### A search by ionisation energy among sheets that contain oxygen

The task is to find, among 11 sheets that contain oxygen, one with an ionisation energy of 1.635 eV, within 0.200 eV. Candidates are calculated one by one with PBEsol in VASP.

We start from known values. Earlier calculations give the following band gap for the candidates:

```
candidate,band gap (eV)
MgMnH4O4,0.1
LaClO,4.2
BiClO,2.7
AlHO2,4.3
SnSeO4,3.3
PbSO4,3.9
GeSnSeO3,2.0
Zr2HfSnO8,2.7
BiIO,1.6
Pb2SO,1.3
Na2O,1.0
```

In sheets that contain oxygen, the ionisation energy is mostly higher where the band gap is larger. Earlier results show this, and we use it to choose.

The first candidate is Na2O. Its ionisation energy comes out at 2.547 eV. The result is above the target. So the next pick is MgMnH4O4, with a smaller band gap of 0.1 eV. It gives 1.568 eV. The result is within the tolerance. The search ends with this crystal.